Minimum direct gap of ZrHf3O8 (Cmmm) as a function of pressure

Which pressure brings the minimum direct gap of ZrHf3O8 (Cmmm) to 3.476 eV? We accept results within 0.006 eV. Each run is done with VASP at the PBE level. Only the settings 0, 2.5, 5 and 7.5 GPa are available for runs.

Starting point: 0 GPa. This gives 3.462 eV.

The opening run used one end of the settings. Its value is below what we want. Only the settings on one side can help now. With 2.5 GPa, the result is 3.491 eV. 0 GPa and 2.5 GPa are neighbours among the available settings. Their results bracket the target of 3.476 eV. Neither result is close enough. The better of the two is 0 GPa, which gives 3.462 eV. On a straight line between them, the target would sit at about 1.2 GPa.